Runs with PET-OMat-S in UPET were used to locate the biaxial strain in the (100) plane at which the minimum optical phonon frequency of ThRh2Si2 (I4/mmm) equals 100 cm⁻¹ to within 1 cm⁻¹. Runs are restricted to the following settings: -1.2, 0, +1.2 and +2.4 %.

The first run, at 0 %, gives 109 cm⁻¹. The result lies above the target, so a second point is needed to find the direction. At +2.4 % the value is 100 cm⁻¹. The value is acceptably close to 100 cm⁻¹, so no further runs are needed.